## Finding a given electron affinity among films that contain zinc

The question is which of 12 films that contain zinc has an electron affinity of 3.66 eV, within 0.02 eV. The electron affinity is calculated with HSE06 in VASP 6.6.1, one candidate at a time. The crystal structures had been relaxed with r2SCAN before these calculations. The band gap for each candidate, from earlier calculations:

```
candidate,crystal structure,film,band gap (eV)
Zn5Te4Se(010),Cm,6.4 Å,2.4
MgZnO2(11-20),R3m,9.7 Å,3.5
ZnHgTeSe(11-20),P3m1,6.4 Å,2.2
ZnSnAs2(110),I-42d,4.1 Å,1.6
ZnHgSeS(11-20),R3m,4.0 Å,2.8
Zn5TeS4(100),I-4m2,5.9 Å,2.3
Zn2BeSe2S(11-20),P3m1,5.7 Å,3.1
ZnCd4Te4Se(11-20),R3m,8.9 Å,2.2
Mg2Zn2CdTe5(010),Imm2,8.9 Å,2.7
MnZnS2(11-20),P3m1,3.8 Å,3.1
Mg5ZnO6(010),Cmmm,6.3 Å,3.8
MgZn2Se3(11-20),P3m1,6.1 Å,3.2
```

Earlier results for films that contain zinc point to a rule that holds for most of them: a larger band gap goes with a smaller electron affinity. The candidates were picked on that basis.

The search begins with Zn5TeS4(100), whose electron affinity is 3.27 eV.

That is too low, so the next candidate has a smaller band gap: ZnSnAs2(110), at 1.6 eV. It gives 3.97 eV.

Too high. I moved to a larger band gap with ZnHgTeSe(11-20) (2.2 eV), which gives 3.65 eV.

That meets the target of 3.66 eV, and the search stops after three runs.